For Bi2Se3 (single layer), we are looking for the biaxial strain in its plane that gives a minimum direct gap of 1.742 eV within 0.007 eV. Each run is an HSE06 calculation in VASP 6.6.1. For the geometry, we relied on structures relaxed earlier with PBE. Runs are only possible at 0, +1, +2 and +3 %.

Starting from 0 %, we get 1.789 eV. A value that is too high from the very end of the range narrows things down to one side. Our next run therefore used +2 %, and it returned 1.701 eV. Following a straight line through the last two runs, the target should be near +1.1 %. At +1 %, the nearest setting available, we get 1.746 eV. This is close enough to the target of 1.742 eV, and we stop after three runs.